# Searching films that contain sulfur for a crystal with the ionisation energy I need

Here 10 films that contain sulfur are screened for an ionisation energy of 5.4 eV, with a tolerance of 0.1 eV, by calculating one candidate after the other with r2SCAN in the unnamed plane-wave code.

Here are the values of band gap for the candidates, all from earlier calculations:

```
candidate           crystal structure    film  band gap (eV)
Bi2SO2(001)                      Pnnm   5.7 Å            0.4
CdSO4(100)                     Pmn2_1   6.5 Å            3.7
InAgS2(010)                    Pna2_1   8.2 Å            1.6
Li2S(110)                antifluorite   8.1 Å            4.1
MgZn4S5(100)                     Imm2   7.6 Å            3.2
Cu2SiS3(110)                   Cmc2_1  10.9 Å            1.4
HgSO4(100)                     Pmn2_1   9.8 Å            1.8
Mg6Se5S(010)                     C2/m  17.2 Å            1.8
MgHgS2(010)                        Cm  10.3 Å            2.0
Cd3Hg2Se2S3(11-20)                R3m   6.4 Å            1.5
```

Since earlier results for films that contain sulfur show that a larger band gap mostly comes with a higher ionisation energy, that relation is used to decide which candidate to try. For the first candidate, MgHgS2(010), the calculated ionisation energy is 6.2 eV. That is too high, so the next candidate should have a band gap that is smaller: Cu2SiS3(110), with 1.4 eV. It gives 5.5 eV. This is the crystal we were looking for, so the search stops here.